Thickness of a film with (10-10) faces and the mean nearest-neighbour distance of Ti (P6/mmm)

We seek the thickness of a film with (10-10) faces at which Ti (P6/mmm) has a mean nearest-neighbour distance of 2.653 Å, within 0.003 Å. The answer comes from MACE-MPA-0 calculations in MACE. The calculations can be done at 6.6, 10.6, 14.5 and 18.5 Å only.

At 14.5 Å, the first run yields 2.644 Å. This is too low. One run does not show which way to go. So a second run is made at 6.6 Å. It gives 2.594 Å.

The last step went the wrong way. So the next run is at 18.5 Å, on the other side. It gives 2.654 Å. This meets the target of 2.653 Å within the tolerance. The search ends after three runs.

Each run is listed in the table below, in sequence.

```
thickness (Å)	mean nearest-neighbour distance (Å)
14.5	2.644
6.6	2.594
18.5	2.654
```